## A search among crystals of space group R-3m for a prescribed c-axis phonon-limited resistivity at 300 K

This study searches 8 crystals of space group R-3m for a c-axis phonon-limited resistivity at 300 K of 19 μΩ cm within 1 μΩ cm. Each candidate is evaluated in turn with r2SCAN as implemented in the unnamed plane-wave code.

The table below gives the Drude plasma energy of each candidate, taken from previous calculations.

| candidate | Drude plasma energy (eV) |
|---|---|
| Hf2Al3Ir | 4.109 |
| V3Mo2 | 5.509 |
| HfTaC2 | 6.430 |
| ZrNbC2 | 5.705 |
| CuPt | 7.218 |
| ZrTaC2 | 6.223 |
| Zr3Mo2 | 3.972 |
| TiTaC2 | 6.329 |

Among crystals of space group R-3m, previous calculations show that a higher Drude plasma energy generally accompanies a lower c-axis phonon-limited resistivity at 300 K. The selection is informed by this correlation. The first candidate, V3Mo2, gives a c-axis phonon-limited resistivity at 300 K of 13 μΩ cm. Since the result lies below the target, the next candidate should have a lower Drude plasma energy. The choice is Hf2Al3Ir (4.109 eV), giving 19 μΩ cm. Agreement with 19 μΩ cm is achieved within the tolerance, identifying this crystal as the one sought.